# Which share of Pb replaced by Cd gives PbS (rock salt) the wanted volume per atom

The task was to set the share of Pb replaced by Cd so that PbS (rock salt) had a volume per atom of 23.5 Å³, within 0.3 Å³. Calculations with r2SCAN in the unnamed code answered it. Runs were possible only at 0, 16.7, 50, 83.3 and 100 %.

First we tried 0 %. That gave 26.7 Å³.

The first run sat at the edge of the available settings, and its value came out too high. That left one side to search. 50 % came next and gave 23.5 Å³.

That met the tolerance. The search was over after two runs.